The aim of this numerical experiment is to find the biaxial strain in the (11-20) plane at which the volume per atom of Hg4TeSeS2 (P3m1) reaches 29.826 Å³, within 0.040 Å³, using PET-OMat-S calculations in UPET. Runs are available at -3, -2, -1 and 0 % and at no other setting.

The first run, at 0 %, gives 30.339 Å³. As the current result is too high and stretching a crystal usually gives it more volume, the search continues on the side this indicates, with -2 %. That run gives 29.806 Å³. That is close enough to the target, so the search stops at this point, having taken two runs.